Target: a mean nearest-neighbour distance of 2.8177 Å, within 0.0200 Å, for one of 9 crystals of space group Cmm2. Calculations are done one at a time with LDA in CP2K 2026.2.

The mean atomic mass, already known, is listed for each candidate:

```
candidate,mean atomic mass (u)
CdSn5Se6,98.32
Ge2Sn3C3,67.18
AlGaIn2As2P2,67.27
Cu3AsSe2S2,60.95
Ga2In2Sb3P,95.67
Si5GeSn2,56.31
Si2Ge3Sn2C,65.44
MgSn5Se6,90.97
AlIn3As2P2,72.90
```

For crystals of space group Cmm2, earlier results link a higher mean atomic mass with a larger mean nearest-neighbour distance in most cases. Candidates are picked with this in mind.

First candidate: MgSn5Se6, with a mean nearest-neighbour distance of 2.7841 Å. To bring the value up, Ga2In2Sb3P is chosen (mean atomic mass 95.67 u, higher). Result: 2.5425 Å. Ga2In2Sb3P does not fit the trend and moves the value away from the target. The mean atomic mass cannot be the whole story. To bring the value up, CdSn5Se6 is chosen (mean atomic mass 98.32 u, higher). Result: 2.8156 Å. That matches. Search done after three runs.